The task is to find which of 14 crystals that contain tellurium has a density of states near the Fermi level of 0.37 states/eV per atom, within 0.02 states/eV per atom. The density of states near the Fermi level is calculated one candidate at a time with rVV10 in VASP 6.6.1.

From earlier calculations, the volume per atom of each candidate is already known:

```json
[
  {"candidate": "TaMoTe2S2", "structure": "P3m1", "volume per atom (Å³)": 23.1},
  {"candidate": "Hf3Te5Se", "structure": "R3", "volume per atom (Å³)": 30.8},
  {"candidate": "TaMnTe2Se2", "structure": "P-6m2", "volume per atom (Å³)": 24.6},
  {"candidate": "Ge2Te", "structure": "Cmcm", "volume per atom (Å³)": 29.4},
  {"candidate": "Ti3Te5Se", "structure": "R3", "volume per atom (Å³)": 27.3},
  {"candidate": "NbTe2", "structure": "R3m", "volume per atom (Å³)": 28.1},
  {"candidate": "PtMoTe2S2", "structure": "P3m1", "volume per atom (Å³)": 22.6},
  {"candidate": "WSnTe2Se2", "structure": "P3m1", "volume per atom (Å³)": 27.2},
  {"candidate": "TiMoTe4", "structure": "P-6m2", "volume per atom (Å³)": 27.6},
  {"candidate": "HfTiTe6", "structure": "Pm", "volume per atom (Å³)": 29.6},
  {"candidate": "WTe2", "structure": "CdI2 type", "volume per atom (Å³)": 27.0},
  {"candidate": "InGe2SbTe5", "structure": "P3m1", "volume per atom (Å³)": 31.2},
  {"candidate": "TaReTeSe3", "structure": "P3m1", "volume per atom (Å³)": 23.3},
  {"candidate": "TiHgSnTe4", "structure": "R3m", "volume per atom (Å³)": 31.3}
]
```

The choice is guided by earlier results for crystals that contain tellurium: in those, a larger volume per atom mostly came with a lower density of states near the Fermi level.

The first candidate is TiMoTe4, and its density of states near the Fermi level comes out at 0.32 states/eV per atom. This is less than the target, which points toward a smaller volume per atom. WTe2, with 27.0 Å³, gives 0.38 states/eV per atom. This crystal is the answer, since its result is within the tolerance of the target.